Calculations with PBE+D3 in SIESTA 5.4.2 are used to search 15 crystals of three elements for an effective hole mass of 1.588 mₑ, within 0.080 mₑ. One candidate is calculated at a time. All crystal structures had been relaxed with PBEsol before the present calculations were made.

The following table summarises the minimum direct gap of the candidates, taken from earlier calculations.

| candidate | minimum direct gap (eV) |
|---|---|
| MgZnO2 (P3m1) | 1.77 |
| Zn5SeS4 (R3m) | 1.97 |
| Ge3SnO8 (Immm) | 0.98 |
| CsSrCl3 (Cmcm) | 5.63 |
| MgHg4S5 (I-4m2) | 0.30 |
| MgSiN2 (Pna2_1) | 4.64 |
| MgZn4S5 (R3m) | 2.58 |
| Ba2CaAs2 (Cmc2_1) | 1.03 |
| Sr2SnO4 (I4/mmm) | 3.19 |
| Al3InO6 (R3) | 3.81 |
| AlInO3 (R3c) | 2.52 |
| Ag3IBr2 (I4/mmm) | 2.63 |
| AlGa4Sb5 (R3m) | 0.31 |
| AlGa3O6 (R3) | 3.48 |
| Al8AsP7 (Cm) | 0.66 |

Previous results for crystals of three elements suggest that a larger minimum direct gap is mostly accompanied by a larger effective hole mass. The next candidate is chosen on this basis.

For Zn5SeS4, the first candidate, the calculated effective hole mass is 0.423 mₑ.

The result lies below the target, so Al3InO6 is taken next because of its larger minimum direct gap of 3.81 eV. It gives 2.241 mₑ.

Drawing a straight line through the two most recent results gives a minimum direct gap of roughly 3.15 eV. Among those left, Sr2SnO4 (3.19 eV) is nearest and yields 1.335 mₑ.

A linear estimate from the last two results places the target near a minimum direct gap of 3.36 eV. The closest remaining candidate is AlGa3O6, at 3.48 eV. Its result is 1.520 mₑ.

This is the crystal in question, and no further candidates are examined.